## Searching among crystals that contain oxygen for a chosen mean nearest-neighbour distance

We look for a crystal with a mean nearest-neighbour distance of 2.769 Å, within 0.020 Å, among 12 crystals that contain oxygen. Each candidate is calculated separately with PET-MAD-S 1.6+D3(BJ), using UPET. The following table lists the candidates together with their known mean atomic mass.

\begin{tabular}{lrr}
\hline
candidate & structure & mean atomic mass (u) \\
\hline
LuSc5Ta2O14 & C2 & 44.80 \\
BaO & rock salt & 76.66 \\
ZrHfO4 & P2\_1/m & 55.62 \\
KNO3 & R3m & 20.22 \\
HfMo2O8 & C2/m & 45.31 \\
Ga2O3 & Pbcn & 37.49 \\
Ge2CO2 & I-4m2 & 37.85 \\
Si2GeSnO8 & Pmmm & 31.29 \\
Cs2TaNbO6 & Pmm2 & 63.57 \\
GeO2 & Fd-3m & 34.88 \\
ZrHfTiGeO8 & I-4 & 43.18 \\
AlAgW2O8 & P2/c & 52.54 \\
\hline
\end{tabular}

Among crystals that contain oxygen, a higher mean atomic mass has mostly gone together with a larger mean nearest-neighbour distance in earlier results, and the search uses this as a guide.

1. The search starts with Si2GeSnO8. Its calculated mean nearest-neighbour distance is 1.817 Å.
2. The result lies below the target, so the next choice is Cs2TaNbO6, with a higher mean atomic mass of 63.57 u. This gives 2.104 Å.
3. To raise the value toward the target, we move to a higher mean atomic mass with BaO, whose mean atomic mass is 76.66 u. Its result is 2.760 Å.

With a result of 2.760 Å, BaO meets the target of 2.769 Å. The search took three runs.